At what pressure does the density of Zr3HfO8 (I-42m) reach 7.7 g/cm³, to within 0.1 g/cm³? We answer this with calculations using PBEsol in the unnamed plane-wave code. We can carry out runs at 0, 3, 6 and 12 GPa and at no other settings.

Starting at 0 GPa, we find 7.3 g/cm³. So far the value is too low. Physics gives a clear hint here: pressure raises the density. Following that hint, we move to 3 GPa and obtain 7.4 g/cm³. A linear estimate from the last two runs puts the target near 12.0 GPa. The nearest setting we can use is 12 GPa, and it gives 7.7 g/cm³. This is within the tolerance, and the search ends here after three runs.